Which of 14 crystals that contain magnesium has a density of 5.705 g/cm³, within 0.200 g/cm³? We calculate the density with PET-MAD-S 1.6 in UPET 0.3.1, one candidate at a time.

The table below gives the mean atomic mass of each candidate, which we know beforehand.

```
candidate             mean atomic mass (u)
Mg3Se2S (Imm2)                          44
MgPb2TeSe2 (I4/mmm)                    121
Mg2TiO4 (Imma)                          23
MgPt (P2_13)                           110
MgWS4 (P2/c)                            56
Ba3Mg2Ta3Sb10 (Amm2)                   123
MgP2O6 (C2/m)                           20
SrMgC4 (Cmmm)                           27
MgCd5Te6 (C2/m)                        113
MgZnHgTe3 (C222)                       112
MgGePb2N4 (I-4)                         71
MgCd4Te3Se2 (I-4m2)                    101
Mg2Bi (Amm2)                            86
MgSnAsP (R3m)                           62
```

When we look at earlier results for crystals that contain magnesium, a higher mean atomic mass tends to go with a higher density. That gives us a sensible way to choose.

First up is Ba3Mg2Ta3Sb10, for which we obtain 7.609 g/cm³. We are above the target, so we go to Mg2Bi, whose mean atomic mass of 86 u is lower. This gives 5.573 g/cm³. This lies within the tolerance, so the search ends with this crystal.